### Matching a target work function within a set of films that contain ruthenium

Search among 9 films that contain ruthenium for a work function of 4.504 eV, within 0.040 eV. Method: LDA in SIESTA, one candidate per run.

Previously calculated mean nearest-neighbour distances of the candidates are as follows.

```json
[
  {"candidate": "Fe2NiRu(110)", "crystal structure": "–", "film": "8 Å, Ni at the surface", "mean nearest-neighbour distance (Å)": 2.3787},
  {"candidate": "Ru2SeO3(100)", "crystal structure": "–", "film": "9 Å, Se at the surface", "mean nearest-neighbour distance (Å)": 1.9947},
  {"candidate": "Li2RuSb2(010)", "crystal structure": "Cmcm", "film": "7.0 Å", "mean nearest-neighbour distance (Å)": 2.7078},
  {"candidate": "Al4CuRu(100)", "crystal structure": "I422", "film": "9.0 Å", "mean nearest-neighbour distance (Å)": 2.4897},
  {"candidate": "Ni3Cu2Ru(11-20)", "crystal structure": "–", "film": "7 Å, Ru at the surface", "mean nearest-neighbour distance (Å)": 2.4086},
  {"candidate": "RhRu2(0001)", "crystal structure": "CdI2 type", "film": "13.2 Å", "mean nearest-neighbour distance (Å)": 2.6100},
  {"candidate": "Fe2RuOs(110)", "crystal structure": "–", "film": "8 Å, Os at the surface", "mean nearest-neighbour distance (Å)": 2.4967},
  {"candidate": "Ti2IrRu(110)", "crystal structure": "–", "film": "9 Å, Ir at the surface", "mean nearest-neighbour distance (Å)": 2.5716},
  {"candidate": "RuO2(100)", "crystal structure": "–", "film": "9 Å, O at the surface", "mean nearest-neighbour distance (Å)": 1.9051}
]
```

Earlier results for films that contain ruthenium show that those with a larger mean nearest-neighbour distance mostly have a smaller work function. This guides the choice of candidates. Starting with Ru2SeO3(100), the calculation gives 5.324 eV. Too high. Next is Fe2NiRu(110), with the larger mean nearest-neighbour distance of 2.3787 Å, giving 4.493 eV. This crystal satisfies the search for 4.504 eV. Total: two runs.